# Searching crystals that contain chromium for a target maximum atomic spin moment

Candidates from a set of 12 crystals that contain chromium are calculated one at a time with PBE+D3(BJ) in VASP, until one shows a maximum atomic spin moment of 1.338 μB within 0.100 μB.

For each candidate, the mean nearest-neighbour distance is known from earlier calculations and appears in the table below.

| candidate | mean nearest-neighbour distance (Å) |
|---|---|
| CrBr2 (C2/m) | 2.5284 |
| Mn2CrO6 (Cmce) | 1.9126 |
| CrCo3O8 (R-3m) | 1.8765 |
| MgCrPCl (R3m) | 2.4894 |
| CrBr2 (CdI2 type) | 2.6359 |
| Cr4Te3Se (P4mm) | 2.5127 |
| CrNiO4 (C2/m) | 1.8978 |
| CrBr2 (rutile) | 2.5707 |
| NbCrS4 (Cm) | 2.3353 |
| CrWAs2Cl2 (P-6m2) | 2.5054 |
| CrSiTe3 (R-3) | 2.5209 |
| Mn3CrO8 (R-3m) | 1.9141 |

We rely on earlier results for crystals that contain chromium, in which a larger mean nearest-neighbour distance mostly accompanies a larger maximum atomic spin moment, to select among the candidates. A first calculation for CrBr2 (CdI2 type) gives 3.664 μB. Since the result is too high, the next candidate has a smaller mean nearest-neighbour distance. For Mn2CrO6 (1.9126 Å), we obtain 2.808 μB. The value exceeds the target, and we choose CrCo3O8, whose mean nearest-neighbour distance is smaller at 1.8765 Å. It gives 1.386 μB. The result identifies this crystal as the one sought.